## A search among crystals of space group P-6m2 that contain gallium for a given elastic constant C11

The question here is which of 8 crystals of space group P-6m2 that contain gallium has an elastic constant C11 of 165.1 GPa, within 10.0 GPa. The elastic constant C11 is calculated one candidate at a time with LDA in CP2K.

Earlier calculations provide the mean nearest-neighbour distance for every candidate, as summarised below.

```
candidate	mean nearest-neighbour distance (Å)
GaSe	2.43
GaN	1.84
GaB3P2N2	1.76
Ga2SeS	2.38
GaInS2	2.41
AlGaIn2O6	1.95
GaBP2	2.07
GaTe	2.53
```

Since earlier results for crystals of space group P-6m2 that contain gallium show that a larger mean nearest-neighbour distance mostly goes with a lower elastic constant C11, the mean nearest-neighbour distance serves as a guide in this search.

1. A first calculation, for AlGaIn2O6, yields 303.8 GPa.
2. To bring the value down, we go to a larger mean nearest-neighbour distance. The candidate GaInS2, at 2.41 Å, gives 99.6 GPa.
3. This is too low, so a crystal with a smaller mean nearest-neighbour distance is next: Ga2SeS, whose mean nearest-neighbour distance is 2.38 Å. It gives 112.5 GPa.
4. To bring the value up, we go to a smaller mean nearest-neighbour distance. The candidate GaBP2, at 2.07 Å, gives 265.8 GPa.

The search ends here without a match. Based on the results so far and the rule that guided the search, the wanted crystal should have a mean nearest-neighbour distance between 2.07 Å and 2.38 Å, but none of the untried candidates falls in that range. The closest result came from Ga2SeS, at 112.5 GPa.